**Search over biaxial strain in the (001) plane for a chosen volume per atom of Ge2Bi2Te5 (Cm)**

Target for Ge2Bi2Te5 (Cm): a volume per atom of 34.98 Å³, within 0.06 Å³. I vary the biaxial strain in the (001) plane and calculate each setting with PET-OMat-S in UPET 0.3.1. I can only run the calculations at -0.8, 0, +0.8 and +1.6 %.

First run at 0 %: 34.17 Å³.

The value so far is too low. Since stretching a crystal usually gives it more volume, I moved to +1.6 %, which gives 34.97 Å³.

This is close enough to 34.98 Å³, and the search ends.